**NiCuRu (Imm2): setting the lattice parameter c by means of the pressure**

A search was made for the pressure at which the lattice parameter c of NiCuRu (Imm2) equals 7.751 Å to within 0.005 Å, using r2SCAN as implemented in VASP. Only the settings 0, 2.5, 5, 7.5 and 10 GPa can be examined, as the runs are restricted to these values.

A first run at 0 GPa produces 7.800 Å. Because pressure usually shortens the lattice parameters, a result that is too high points to the side of the range where 2.5 GPa lies, and the run at that setting gave 7.773 Å. From the last two runs, a linear estimate puts the target at roughly 4.5 GPa. The closest setting that can be used is 5 GPa, where the value is 7.748 Å. That result falls within the tolerance, which brought the search to an end.